We want a crystal with a change in volume per atom of 11.03 %, within 0.40 %, from a list of 15 point defects in crystals that contain sulfur. Method: LAK, program: VASP, one candidate per run.

Earlier calculations give the distance to the site's neighbours for all candidates, collected in this table.

```
candidate,crystal structure,defect,mean distance to neighbours (Å)
ZnHgSeS,Cm,"25% Au, −3% biaxial strain in the (10-10) plane",2.5703
ZnCd2SeS2,Imm2,25% In,2.6447
ScS,rock salt,12.5% Se,2.8009
Cd4Se3S,P-43m,"Br-doped, cell of 32 atoms",2.9688
Pb6SeS5,C2/m,16.7% Bi,2.9843
MnCu2SnS4,I-42m,25% Br,2.7840
Cd3SeS2,P-3m1,25% Bi,3.2609
Rb2S,antifluorite,25% I,3.7511
Zr2CS,P6_3/mmc,25% Hf,2.2955
SnS2,Fd-3m,25% Mg,2.6047
Mg4TeS3,P3m1,"Sb-doped, cell of 32 atoms",2.7503
LaCuSO,Cmme,"25% Mg, +0.5% biaxial strain in the (110) plane",2.4281
ZnS,zinc blende,12.5% Au,2.4757
CdS,zinc blende,12.5% I,3.0060
PdS,P4_2/m,12.5% Au,2.4051
```

Among point defects in crystals that contain sulfur, a larger distance to the site's neighbours mostly goes with a larger change in volume per atom in earlier results. We use that to guide the choice. Starting with CdS with 12.5% I: 7.65 %. That falls short. Trying a larger distance to the site's neighbours with Cd3SeS2 with 25% Bi (3.2609 Å) gives 7.95 %. Too low, so we chose Rb2S with 25% I, with a larger distance to the site's neighbours of 3.7511 Å. It gives 11.20 %. That matches 11.03 % within the tolerance, so this is our crystal.